To find the biaxial strain in the (001) plane at which the in-plane stress of BaMnSb2 (I4/mmm) is 0.223 GPa, within 0.040 GPa, I ran a series of calculations with PET-OMat-S in UPET 0.3.1. Bear in mind that the calculations can be set up at -1, -0.5, +0.5 and +1 % and at no other settings.

At -1 %, the first calculation came out at -0.443 GPa. The value so far was too low, and since more stretching needs more tensile stress, the next setting had to lie on the side that corrects this. I chose +0.5 %, which gave 0.220 GPa. Since this lies within the tolerance, the search was complete after two runs.